The strain along [001] under uniaxial stress that gives Si4GeC3 (Amm2) a chosen uniaxial stress

For Si4GeC3 (Amm2), the uniaxial stress depends on strain along [001] under uniaxial stress. The aim is a value of −3.89 GPa, within 0.40 GPa. The calculations are done with PET-OMat-S in UPET 0.3.1. The settings at which a calculation may be performed are restricted to -2, -1, +1 and +2 %.

The first run is at −1 %. It gives −2.06 GPa. So far the result was too high. It is known that more stretching needs more tensile stress. That pointed to −2 % as the next setting. The run gave −4.11 GPa. The target is met within the tolerance. That ends the search after two runs. For exactly −3.89 GPa, interpolation between the runs gives about −1.89 %.